# Which of the crystals that contain nickel has the shear modulus we need

I went looking among 14 crystals that contain nickel for one with a shear modulus of 121.2 GPa (tolerance 3.0 GPa), running MACE with MACE-MPA-0 on one candidate after another.

Here is the volume per atom for each candidate, taken from earlier calculations:

```
candidate      structure  volume per atom (Å³)
Zr2NiPtSi2        P2_1/m                15.887
La2ZnGaNi8         P-6m2                14.994
FeCoNi2B4             Cm                 7.882
CoNi3Ag4             R3m                14.567
Zn3Ni12Ge          Im-3m                11.434
NiSb           NiAs type                17.749
Ni2Rh3              C2/m                13.107
FeNiRu2             C2/m                12.813
Mn3Ni3Sn2             Pm                14.245
NiMoSi2           P4/mmm                12.642
Ti2Al6Co2NiCu       Pmm2                13.631
ZnNi3C             Pm-3m                10.587
Ni4Rh               Immm                11.713
BeAl2Ni3            Cmmm                11.084
```

Among crystals that contain nickel, a larger volume per atom has mostly gone with a lower shear modulus in earlier results. I let that steer which candidate to try.

I began with Zn3Ni12Ge and found a shear modulus of 66.4 GPa. Too low. Next I took FeCoNi2B4, whose volume per atom is smaller (7.882 Å³), and got 119.4 GPa. So this is the crystal I was looking for, and I stopped after two runs.